At which biaxial strain in the (001) plane does the volume per atom of TiVO4 (I4_1md) reach 10.726 Å³? We allow a tolerance of 0.010 Å³ and find the answer with MACE-MPA-0 calculations in MACE 0.3.16. We cannot choose any setting we like here. The only ones we can run are 0, +0.75, +1.5 and +2.25 %.

The first run, at +0.75 %, gives 10.617 Å³.
The value so far is too low. We know that stretching a crystal usually gives it more volume, so the next setting should lie on the side this points to. We try +2.25 %, which gives 10.829 Å³.
If we draw a straight line through the last two results, it meets the target at roughly +1.52 %. We take the closest available setting, +1.5 %, and get 10.720 Å³.
We have reached 10.726 Å³ within the tolerance, and the search ends here.

The table below lists every run described above, in the order in which it was made.

```json
[
  {"strain (%)": 0.75, "volume per atom (Å³)": 10.617},
  {"strain (%)": 2.25, "volume per atom (Å³)": 10.829},
  {"strain (%)": 1.5, "volume per atom (Å³)": 10.720}
]
```